The aim here is to find, among 9 crystals of space group P-43m that contain nitrogen, one with an elastic constant C44 of 57.32 GPa to within 6.00 GPa. Each candidate is calculated in turn using PET-OMat-S in UPET. Each candidate's formation energy has been calculated before, and the values are gathered here.

```
candidate	formation energy (eV/atom)
InB3N4	-0.218
Ga3AlN4	-0.746
Mn4SnN4	-0.091
B4PN3	-0.587
Mg4MoN4	-0.279
Mg4OsN4	0.069
Au4BrN	0.491
Mg4MnN4	-0.143
Mg4VN4	-0.395
```

Earlier work on crystals of space group P-43m that contain nitrogen suggests a helpful rule for them: where the formation energy is higher, the elastic constant C44 is mostly lower. This guides the choice.

The search opens with Au4BrN, and its elastic constant C44 is 7.05 GPa. The value falls short, so we move to Mg4OsN4, with a lower formation energy of 0.069 eV/atom, and obtain 60.22 GPa. So this crystal is the one sought, found in two runs.